# Selection among crystals of three elements by transverse speed of sound

Among 14 crystals of three elements we look for a crystal whose transverse speed of sound is 2.7 km/s to within 0.1 km/s. Each candidate is calculated separately with MACE-MPA-0, using MACE 0.3.16. The following table gives the known mean atomic mass of every candidate.

| candidate | structure | mean atomic mass (u) |
|---|---|---|
| In2SbP | R-3m | 95.6 |
| GeSn3C2 | Imm2 | 75.5 |
| GdCo4Ni | Cmmm | 75.3 |
| LaLuO3 | P6_3/mmc | 72.4 |
| Cu2PtRh | I-4m2 | 106.3 |
| CuAu3Sn4 | C2/m | 141.2 |
| Co4SiGe3 | R3 | 60.2 |
| GaCuO2 | P6_3/mmc | 41.3 |
| Sc3AlN | Pm-3m | 35.2 |
| PdPtSi | half-Heusler | 109.9 |
| Gd3GaO6 | R3 | 63.7 |
| TiSnO3 | cubic perovskite | 42.9 |
| Ta2CoW | Heusler | 151.2 |
| AlInS3 | R-3c | 47.6 |

For crystals of three elements, earlier results suggest that a higher mean atomic mass usually comes with a lower transverse speed of sound, so the choice follows that trend.

First, In2SbP is calculated, with a transverse speed of sound of 1.9 km/s.

The result is below the target. The next candidate should have a lower mean atomic mass, and Co4SiGe3 (mean atomic mass 60.2 u) gives 3.3 km/s.

The last two points, taken on a straight line, give about 75.4 u as the mean atomic mass for the target. The nearest remaining crystal is GeSn3C2, at 75.5 u, and it yields 2.4 km/s.

From a linear estimate, the target corresponds to a mean atomic mass of roughly 70.4 u. We therefore calculate LaLuO3, whose mean atomic mass of 72.4 u is nearest to this, and obtain 2.7 km/s.

Its result lies within the tolerance, so this is the crystal that was looked for.